Target: a density of 10.415 g/cm³ for Ag2Mo5 (Fmmm), within 0.010 g/cm³. Setting: biaxial strain in the (001) plane. Method: PET-OMat-S in UPET 0.3.1. For this, the options are -2.25, -1.5, -0.75 and 0 %, with nothing outside that list.

At 0 %, the first result is 10.151 g/cm³. -0.75 % comes next, because the value is too low and stretching a crystal usually lowers its density. This run gives 10.236 g/cm³. Using a straight line through the two latest runs, the estimate is about -2.33 %. The nearest setting available is -2.25 %. Result: 10.411 g/cm³. So the answer is -2.25 %, with a result of 10.411 g/cm³. It took three runs to get there.

The table that follows gathers the runs described above, listed in the order they were made.

| strain (%) | density (g/cm³) |
|---|---|
| 0 | 10.151 |
| -0.75 | 10.236 |
| -2.25 | 10.411 |